# A screen of films that contain sodium for a chosen ionisation energy

Among 11 films that contain sodium, we looked for one with an ionisation energy of 5.620 eV, within 0.100 eV. The ionisation energy was calculated with PBE in the unnamed plane-wave code, candidate by candidate. The band gap of every candidate was already known from earlier calculations. Here they are.

| candidate | crystal structure | film | band gap (eV) |
|---|---|---|---|
| Na3LiI4(10-10) | R-3m | 5.2 Å | 3.1 |
| NaCuO2(010) | C2/m | 8.3 Å | 0.5 |
| K2NaAlAs2(010) | Ibam | 15.1 Å | 0.8 |
| NaCuCl2(11-20) | P3m1 | 6.1 Å | 2.2 |
| NaSnP(11-20) | P6_3mc | 9.8 Å | 0.2 |
| NaLaSeO(11-20) | R3m | 4.0 Å | 2.6 |
| Na5La3Dy2O10(110) | – | 8 Å, Dy at the surface | 0.4 |
| NaLaO2(110) | I4_1/amd | 10.2 Å | 1.9 |
| Na6BiSb(11-20) | P-6m2 | 10.9 Å | 0.3 |
| Na4MgTe2Cl2(100) | I4/mmm | 5.9 Å | 2.0 |
| Na2Nb2SeO5(10-11) | – | 9 Å, Se at the surface | 2.5 |

For films that contain sodium, earlier data linked band gap and ionisation energy. A larger band gap mostly came with a higher ionisation energy. That guided which candidate we tried. We started with NaLaSeO(11-20). It gave 4.830 eV. The result was below the target. We chose Na3LiI4(10-10), whose band gap was larger at 3.1 eV. It gave 5.675 eV. The crystal matched the target. We stopped here.